At what pressure does Na2SnPbO4 (P-6m2) have a lattice parameter a of 3.937 Å, within 0.007 Å? PBE runs in GPAW are used to find out. At 0, 2.5, 5 and 10 GPa a run is possible, and at no other setting.

A first calculation at 0 GPa returns 4.021 Å.

So far the result is too high, and pressure usually shortens the lattice parameters. That points to 5 GPa, which gives 3.938 Å.

Here the search ends, since the result is within the tolerance.